The search concerns Nb5CN4 (R-3m) and asks which pressure brings its mean nearest-neighbour distance to 2.163 Å, within 0.001 Å. The answer is obtained from LDA calculations in SIESTA. Calculations are available only at 0, 3, 6 and 9 GPa.

The first run, at 0 GPa, gives 2.179 Å. So far the result is too high. It is known that pressure usually brings the atoms closer together. The search therefore moves to 3 GPa, and the result there is 2.173 Å. A linear estimate from the last two runs places the target at about 8.0 GPa. The run is made at 9 GPa, the nearest available setting, and gives 2.163 Å. This lies within the tolerance, and no further runs are required.